Which of 11 crystals that contain lanthanum has a volume per atom of 26.602 Å³, within 0.600 Å³? Calculations in UPET with PET-OMat-S answer this, one candidate after another.

Before the search, the mean atomic mass is known for all candidates. Here are the values.

```
candidate              mean atomic mass (u)
LaFePdGe2 (F222)                       89.3
LaTiBi2O6 (R3)                         70.1
La3Ga (Cu3Au type)                    121.6
LaLuO3 (Pnma)                          72.4
Cs2LaYZn2Te6 (C2/m)                   115.8
LaNiBi (half-Heusler)                 135.5
La2CuAg (P4/mmm)                      112.3
LaNi2 (cubic Laves)                    85.4
LaNiCu4 (Cmmm)                         75.3
LaRu2Ge2 (I4/mmm)                      97.3
LaMg2Ge2 (P-3m1)                       66.6
```

Within crystals that contain lanthanum, crystals with a higher mean atomic mass mostly show a larger volume per atom. This comes from earlier results. It guides which candidate we try. LaLuO3 is the first candidate. It gives a volume per atom of 14.686 Å³. Since the result is too low, the next candidate has a higher mean atomic mass. It is La2CuAg, whose mean atomic mass is 112.3 u. The calculation gives 26.221 Å³. This crystal meets the target within the tolerance. No further candidates are needed.